Target: a volume per atom of 35.817 Å³ for BaSe (rock salt), within 0.070 Å³. Setting: biaxial strain in the (001) plane. Method: r2SCAN+D3(BJ) in GPAW. Calculations are available only at -0.75, 0, +0.75 and +1.5 %.

At +1.5 %, the result is 37.268 Å³. So far the value is too high. The next setting is 0 %, chosen because stretching a crystal usually gives it more volume. It gives 36.319 Å³. A straight line through the last two runs reaches the target at about -0.79 %. The nearest available setting is -0.75 %. It gives 35.852 Å³. This is within the tolerance of the target, so the search stops.